### SiO2 (Pa-3): minimum direct gap controlled by pressure

A series of AM05 calculations with VASP was used to identify the pressure at which the minimum direct gap of SiO2 (Pa-3) comes to 4.59 eV, within 0.01 eV. Calculations are available only at the following settings: 0, 1.5, 3 and 6 GPa.

The first setting, 1.5 GPa, gives a value of 4.52 eV. This is too low, and since the direction of change is not yet known, a second run was made at 6 GPa. It gives 4.73 eV. From a linear estimate based on the last two runs, the target should be reached near 3.0 GPa. The run at 3 GPa, the nearest available setting, gives 4.59 eV. This agrees with the target of 4.59 eV within the tolerance, and the search ends after three runs.